Calculations with r2SCAN in the unnamed code are used to find, among 14 crystals of space group R3m that contain sulfur, one whose band gap equals 1.5 eV within 0.1 eV. One candidate is calculated at a time. Prior to these calculations, all structures had been relaxed using PBEsol.

The mean atomic mass, known for all candidates, is given in the table below.

```
candidate	mean atomic mass (u)
MnCdSeS	69.6
GeSnSeS	75.6
MgZn4Se4S	63.4
GeSn4Te2S3	89.9
CdCuSeS	71.7
CrCdSeS	68.9
Mg5Zn3S8	35.9
MnHgSeS	91.6
Mg5Se2S3	37.6
ZnHgSeS	94.3
Hg5Te2Se2S	144.8
MnZnSeS	57.8
ZnS	48.7
Zn4Se3S	66.3
```

The search draws on a tendency seen in earlier results for crystals of space group R3m that contain sulfur, where those with a higher mean atomic mass mostly have a smaller band gap. For MnZnSeS, the first crystal calculated, the band gap is 0.2 eV. This result is too low. A crystal with a lower mean atomic mass is therefore next. This is Mg5Zn3S8, with a mean atomic mass of 35.9 u. It gives 1.5 eV. This value lies within the tolerance, which identifies the crystal sought. The search stops after two runs.